Which of 15 crystals that contain arsenic has an effective electron mass of 0.048 mₑ, to within 0.010 mₑ? The effective electron mass is calculated with LDA in Quantum ESPRESSO, one candidate at a time. The table lists the minimum direct gap for each candidate, taken from earlier calculations.

| candidate | structure | minimum direct gap (eV) |
|---|---|---|
| B3SbAsP | Imm2 | 0.508 |
| Ga2AsP | Pm | 1.035 |
| Al2AsP | R3m | 2.119 |
| Ga4Sb2AsP | I-4 | 0.501 |
| GaIn7As2P6 | Pm | 0.328 |
| Al2Ga2InAs5 | Imm2 | 0.650 |
| AlIn2As2P | I-4m2 | 0.600 |
| LiMgAs | half-Heusler | 1.784 |
| AlInAsP | P3m1 | 0.796 |
| Al4AsP3 | P-43m | 1.131 |
| Al2SbAs | R3m | 0.475 |
| K5AuAsP | P6_3mc | 0.619 |
| Al4AsP3 | R3m | 2.115 |
| Al5As3P2 | R3m | 2.123 |
| VCd2AsO7 | C2/m | 2.854 |

In earlier results for crystals that contain arsenic, the effective electron mass was mostly larger where the minimum direct gap was larger. This rule, limited to crystals that contain arsenic, informs the selection. LiMgAs is calculated first and gives 0.295 mₑ. Above the target, so the search moves to a smaller minimum direct gap. Al4AsP3 (P-43m), with 1.131 eV, gives 0.291 mₑ. Too high. The next candidate should have a smaller minimum direct gap, so Al2Ga2InAs5 (0.650 eV) is tried. It gives 0.050 mₑ. The crystal matches the target of 0.048 mₑ, so no further crystals need checking.